The aim was a transverse strain of 0.940 % for GaInN2 (P-4m2), within 0.090 %, by varying the strain along [001] under uniaxial stress. Calculations used PBEsol in VASP 6.6.1. Only -2.4, -1.2, +1.2 and +2.4 % are available as settings for the runs.

The first run, at +2.4 %, gives -0.883 %. It is known that a crystal that is stretched in one direction usually shrinks across it. The result so far was too low, so the next setting was +1.2 %. This gave -0.451 %. A straight line through the last two runs points to about -2.7 %. The run at -2.4 %, the nearest setting, gives 0.939 %. The search stops here, since the result matches 0.940 % within the tolerance.